Using PBE in CP2K, we calculate the density of states near the Fermi level of 12 crystals that contain nickel one by one until one reaches 0.449 states/eV per atom, within 0.040 states/eV per atom. All structures were first relaxed with PBEsol. Only then were the listed properties calculated, with a different method.

The table below lists each candidate with its mean atomic mass, which is known in advance.

```
candidate            mean atomic mass (u)
InNi2Sb (Pmn2_1)                     88.5
Ti6ZnNi (Pm-3)                       51.4
Al2NiCu (P4/mmm)                     44.1
ZrNiSi4 (R-3m)                       43.7
Al2NiAgRu (I4mm)                     64.3
MnNi6Pt (P4/mmm)                     75.3
LuNi2 (cubic Laves)                  97.5
Li2NiCuO4 (I-4m2)                    25.0
Ni2Si2Ge (I4/mmm)                    49.2
Ni3Ge2 (P-6m2)                       64.3
Ni2CuSn (Ama2)                       74.9
VNi2Pd3SiGe2 (Pm)                    73.4
```

To choose among the candidates, we use what earlier results for crystals that contain nickel show: a higher mean atomic mass mostly comes with a higher density of states near the Fermi level. First calculated is MnNi6Pt, and the result is 1.397 states/eV per atom. That is too high, so the next candidate has a lower mean atomic mass: Li2NiCuO4, with 25.0 u. It gives 0.320 states/eV per atom. The result falls short, and the next choice is ZrNiSi4, whose mean atomic mass of 43.7 u is higher. It yields 0.267 states/eV per atom. With ZrNiSi4 the value moved away from the target. The mean atomic mass is a useful guide but not a complete one, so we continue. Since the result lies below the target, we turn to a crystal with a higher mean atomic mass. This is Ti6ZnNi, at 51.4 u, and it gives 1.282 states/eV per atom. A linear estimate through the last two results gives a mean atomic mass of about 45.1 u. Next is Al2NiCu, with 44.1 u, the closest among the remaining candidates. The result is 0.226 states/eV per atom. A straight line through the last two results puts the target at a mean atomic mass of about 45.6 u. Of the candidates left, Ni2Si2Ge comes nearest (49.2 u), and it gives 0.464 states/eV per atom. The search ends with this crystal, after six runs.